Searching among crystals that contain indium for a given band gap

The goal is a band gap of 4.30 eV, to within 0.10 eV, among 9 crystals that contain indium. Candidates are calculated one after another with PBE0@PBE in GPAW. Before the property calculations, each structure was relaxed with PBE. Already available for every candidate is its mean atomic mass:

```
candidate       structure  mean atomic mass (u)
SrIn2SbP           P6_3mc                 94.00
GaInP2                R3m                 61.62
AlGaIn2P4            P3m1                 56.28
Zn3Al2GaIn3O12         Cm                 40.77
AlInO3               R-3c                 37.96
AlIn3As2P2             Pm                 72.90
In2Si2O7             C2/m                 36.16
AlGaInN3             P3m1                 42.26
Na2AlInSi4O12          C2                 24.61
```

In earlier results for crystals that contain indium, mean atomic masses and band gaps mostly move in opposite directions: a higher mean atomic mass, a smaller band gap. The selection follows this trend. The first candidate is GaInP2, with a band gap of 1.85 eV. Below the target. Next is In2Si2O7, whose mean atomic mass is lower at 36.16 u, with a result of 5.21 eV. From the last two results, a linear estimate puts the target near a mean atomic mass of 43.06 u. The next candidate is therefore AlGaInN3, with 42.26 u. It gives 2.46 eV. A straight line through the last two results gives a target mean atomic mass of about 38.18 u. AlInO3, at 37.96 u, is the closest one left and yields 4.18 eV. No crystal was found. Judging by the results and the search rule, the mean atomic mass should lie between 36.16 u and 37.96 u, yet every remaining candidate falls outside this interval. Closest was AlInO3, with 4.18 eV.